At which biaxial strain in the (0001) plane does the volume per atom of MoSe2 (P6_3/mmc) come to 19.04 Å³, within 0.08 Å³? We answer this with PBE+D3(BJ) calculations in VASP 6.6.1. The settings we can compute are limited to -2.4, -1.2, 0, +1.2 and +2.4 %.

We start at −1.2 %, which gives 19.37 Å³.
So far the result is too high. We know that stretching a crystal usually gives it more volume, and that points the search toward −2.4 %. The run with −2.4 % gave 18.99 Å³.
With that, the result is within the tolerance and the search is done.